A target ionisation energy among films with (11-20) faces

Sought: a crystal among 10 films with (11-20) faces with an ionisation energy of 5.07 eV, to within 0.04 eV. Calculations use r2SCAN in VASP, one candidate after another. Earlier calculations give the band gap of each candidate, as listed below.

```
candidate          crystal structure    film  band gap (eV)
Ge2SnTe2Se(11-20)               P3m1   6.3 Å            0.8
K2PtC2(11-20)                  P-3m1  12.7 Å            0.4
MgCdS2(11-20)                   P3m1   8.2 Å            3.0
HgPbS2(11-20)                    R3m   4.1 Å            2.2
B5SbAs4(11-20)                   R3m   3.4 Å            1.4
ZrHfSe4(11-20)                  R-3m   4.9 Å            0.2
In3AsP2(11-20)                  P3m1   6.3 Å            0.9
InP(11-20)                  wurtzite   4.2 Å            2.3
CdSiSbN(11-20)                  P3m1   7.8 Å            1.3
AlBPN(11-20)                    P3m1  11.1 Å            1.9
```

The choice rests on earlier results for films with (11-20) faces, in which a larger band gap mostly comes with a higher ionisation energy.

1. The first calculation, for HgPbS2(11-20), gives 5.41 eV.
2. That is too high, so a crystal with a smaller band gap comes next: AlBPN(11-20), with 1.9 eV. It gives 5.10 eV.

This crystal is the one that was looked for, so the search ends here.